Screening crystals of space group R3m that contain selenium for a target formation energy

The aim is to find, among 11 crystals of space group R3m that contain selenium, a crystal whose formation energy is −0.407 eV/atom to within 0.060 eV/atom. Candidates are calculated one after another using PBEsol in Quantum ESPRESSO 7.5. The mean atomic mass of each candidate is already known and is listed below.

\begin{tabular}{lr}
\hline
candidate & mean atomic mass (u) \\
\hline
MgZn3Cd3Se7 & 79.32 \\
AlAuTeSe & 107.63 \\
Sr2SeSO2 & 53.04 \\
Mg2SeSO2 & 31.94 \\
Ca2SeSO2 & 37.20 \\
Sn4SeSO6 & 56.82 \\
Sn2Pb3Te4Se & 144.84 \\
CuGe4Te2Se3 & 84.62 \\
Mg5SeS4 & 32.87 \\
Cu5SeS4 & 52.49 \\
InCuSe2 & 84.08 \\
\hline
\end{tabular}

Previous calculations on crystals of space group R3m that contain selenium show that a higher formation energy is mostly found together with a higher mean atomic mass. The next candidate is chosen with this in mind.

The first result, for Mg2SeSO2, is −1.193 eV/atom.

The value lies below the target. Moving to a higher mean atomic mass, the next choice is MgZn3Cd3Se7 (mean atomic mass: 79.32 u), with the result −0.673 eV/atom.

A linear estimate places the target at a mean atomic mass of about 103.56 u. The closest remaining choice, AlAuTeSe with 107.63 u, returns −0.246 eV/atom.

A straight line through the last two results puts the target at a mean atomic mass of about 96.96 u. Of the remaining candidates, CuGe4Te2Se3 comes closest (84.62 u), and it gives −0.127 eV/atom.

Against expectation, CuGe4Te2Se3 gives a value further from the target. Mean atomic mass evidently does not decide the outcome alone, and the search proceeds. Being too high, the last result points to a lower mean atomic mass. InCuSe2, with 84.08 u, is calculated next and gives −0.358 eV/atom.

This is the crystal that was sought, and the search ends here.